# Finding the biaxial strain in the (0001) plane that gives Ga4SbAs3 (R3m) a target mean nearest-neighbour distance

Target: a mean nearest-neighbour distance of 2.4568 Å for Ga4SbAs3 (R3m), give or take 0.0008 Å. The setting to find is the biaxial strain in the (0001) plane. Calculations are done with r2SCAN in VASP. The available settings are -2.4, -1.6, -0.8 and 0 %. There are no runs at any other setting.

The first run is at 0 % and gives 2.4737 Å. We know that stretching a crystal usually moves its atoms apart. With the current value too high, that points to -0.8 %, and the run there gives 2.4696 Å. That moved toward the target without reaching it. The next run, further on at -1.6 %, gives 2.4651 Å. A straight line through the last two runs reaches the target at about -3.08 %. The nearest available setting is -2.4 %, which gives 2.4571 Å. That is within the tolerance, so the search stops here.